We seek the biaxial strain in the (010) plane at which AlAuSb4O12 (P2/m) has a mean nearest-neighbour distance of 2.0339 Å, within 0.0006 Å. The calculations use PBE in the unnamed plane-wave code. The available settings are -1.6, -0.8, 0, +0.8 and +1.6 %. No others can be used.

First run: at +0.8 %, the value is 2.0316 Å. The value so far is too low. We know that stretching a crystal usually moves its atoms apart. The next setting is therefore +1.6 %. It gives 2.0336 Å. The target of 2.0339 Å is met within the tolerance. The search stops here.